**Choosing the share of Te replaced by Se that gives Li2AlGaTe4 (Pc) its target mean nearest-neighbour distance**

The mean nearest-neighbour distance of Li2AlGaTe4 (Pc) is to be brought to 2.500 Å, within 0.005 Å, by choosing the share of Te replaced by Se. Each run is a PBEsol calculation in GPAW. Restrict the search to 0, 37.5, 50, 75 and 100 %, since these are the only settings at which runs can be carried out.

A first calculation at 100 % yields 2.438 Å. Since the first run was already at an end of the range and came out too low, all remaining settings lie on one side. 75 % is next and gives 2.466 Å. A straight line through the two latest results meets the target near 45 %, so the next run is at 50 %: 2.503 Å. This is within the tolerance of the target, so the search ends here.